Tuning the mean nearest-neighbour distance of Au (bcc) by share of Au replaced by Na

At what share of Au replaced by Na does Au (bcc) have a mean nearest-neighbour distance of 2.888 Å, within 0.010 Å? Calculations with r2SCAN in GPAW 26.7.0 answer this. Of all possible settings, only 0, 25, 50, 75 and 100 % are covered by calculations.

A first calculation at 100 % returns 3.657 Å. Too high a value at the very first setting, which lies at one end of the range, leaves settings on one side only. Of these, 75 % is tried next and gives 3.144 Å. Moving further in the same direction, to 50 %, gives 3.005 Å. The last two runs, joined by a straight line, point to roughly 29 %. 25 % is the closest setting available and yields 2.884 Å. The run at 25 % gives 2.884 Å, which meets the target. In total four runs were needed.